Searching among crystals with the cubic perovskite structure for a crystal with a chosen volume per atom

Target for this search: a volume per atom of 30.65 Å³, within 2.00 Å³, among 13 crystals with the cubic perovskite structure. Candidates are calculated in turn with MACE-MPA-0+D3(BJ) in MACE. The mean atomic mass is already known for each candidate and is listed below.

```
candidate,mean atomic mass (u)
BaSnO3,60.8
LiNbO3,29.6
PbZrO3,69.3
CsCaF3,46.0
CsCdCl3,70.3
SrTiO3,36.7
KNbO3,36.0
NaNbO3,32.8
NaPbI3,122.2
CsPbI3,144.2
PbTiO3,60.6
CaTiO3,27.2
CsSrCl3,65.4
```

For crystals with the cubic perovskite structure, earlier results indicate that volume per atom is mostly larger where mean atomic mass is higher. The search uses this to pick candidates. For the first candidate, CsCaF3, the volume per atom comes out at 18.96 Å³. Too low. Next is CsCdCl3, whose mean atomic mass of 70.3 u is higher, with a result of 29.26 Å³. This crystal is the one that was looked for, and the search ends here.